We are looking for a crystal among 12 films with (110) faces whose work function is 4.553 eV to within 0.040 eV. The work function is calculated for one candidate after another, using PBEsol in VASP. The following table gives, for each candidate, the mean nearest-neighbour distance found in earlier calculations.

| candidate | crystal structure | film | mean nearest-neighbour distance (Å) |
|---|---|---|---|
| Fe4Ni(110) | I4/m | 8.8 Å | 2.4016 |
| HfCo(110) | CsCl type | 6.6 Å | 2.6043 |
| W3Mo2(110) | – | 11 Å, Mo at the surface | 2.6570 |
| LuSe(110) | rock salt | 9.8 Å | 2.7392 |
| MnCo2Si(110) | Heusler | 3.9 Å | 2.3427 |
| Fe(110) | bcc | 3.9 Å | 2.3878 |
| Al4Co2NiPt(110) | P4/mmm | 4.0 Å | 2.4686 |
| Al7Co(110) | P2/m | 4.8 Å | 2.5313 |
| TaAlNiRu(110) | P4mm | 6.3 Å | 2.5227 |
| MnCo2Ge(110) | Heusler | 4.0 Å | 2.3866 |
| LiCdPt2Pb2(110) | – | 9 Å, Li at the surface | 2.7153 |
| NiPt2IrSi4(110) | – | 9 Å, Ir at the surface | 2.3522 |

For films with (110) faces, earlier results show that the mean nearest-neighbour distance and the work function mostly move in opposite directions, so that a larger mean nearest-neighbour distance goes with a smaller work function. We used this trend to pick the next candidate.

The first candidate is HfCo(110), and its work function comes out as 4.070 eV. We need to bring the value up, so the next crystal should have a smaller mean nearest-neighbour distance. We pick Al4Co2NiPt(110) (2.4686 Å) and get 4.871 eV. The last two results define a straight line, which meets the target at a mean nearest-neighbour distance of about 2.5225 Å. Of the remaining candidates, TaAlNiRu(110) with 2.5227 Å is nearest to this, and it gives 4.568 eV. This is the crystal we were looking for, so the search ends here after three runs.